Adjusting share of Ni replaced by Cr to reach a target lattice parameter c for NiS (NiAs type)

Using MACE-MPA-0 in MACE 0.3.16, I search for the share of Ni replaced by Cr that gives NiS (NiAs type) a lattice parameter c of 5.3640 Å, with a tolerance of 0.0030 Å. Calculations can be run at 0, 5.56, 8.33 and 16.67 %, but not at values in between or beyond these.

My first run is at 0 % and gives 5.2988 Å. Run one was made at the extreme setting and fell short of the target. With the remaining settings all on one side, 5.56 % came next. Its result was 5.3141 Å. That moved toward the target without reaching it. I continue in the same direction to 8.33 % and get 5.3302 Å. A linear estimate from the last two runs puts the target near 14.1 %, so I run at 16.67 %, the closest setting available. It gives 5.3624 Å. The value is within the tolerance, which completes the search in four runs.

The following table gives the complete sequence of runs, in the order I ran them.

```
share replaced (%)   c (Å)
0                   5.2988
5.56                5.3141
8.33                5.3302
16.67               5.3624
```